Aim of these runs: find the biaxial strain in the (001) plane at which the volume per atom of AgAu2Pt3 (C2) comes to 16.968 Å³ within 0.010 Å³. Method: SevenNet-0, program: SevenNet. I can only run the calculations at -0.8, 0, +0.8 and +1.6 %.

First run at 0 %: 16.775 Å³. Stretching a crystal usually gives it more volume. With the current value too low, that points me to +0.8 %, and the run there gives 16.870 Å³.

From a straight line through the last two runs the target should lie at about +1.63 %. At +1.6 %, the closest I can use, I get 16.973 Å³. Close enough to 16.968 Å³. I stop the search after three runs.

I list the runs above again in the table, in the order in which they were made.

```
strain (%)	volume per atom (Å³)
0	16.775
0.8	16.870
1.6	16.973
```